For NaS (P6_3/mmc), we want to find the biaxial strain in the (0001) plane at which the minimum direct gap comes to 2.913 eV, within 0.007 eV. We answer this with calculations using G0W0@PBEsol in VASP. The atomic positions and cell shapes come from an earlier relaxation with r2SCAN. We cannot choose any setting we like here. The only ones we can run are 0, +1, +2 and +3 %.

To start, we run the calculation at 0 %. It gives 2.811 eV. A value that is too low at an extreme setting narrows the search a good deal: only the settings on one side are left. Following this, we move on to +2 %. The calculation gives 2.911 eV. Because this is within the tolerance, the search is finished after two runs.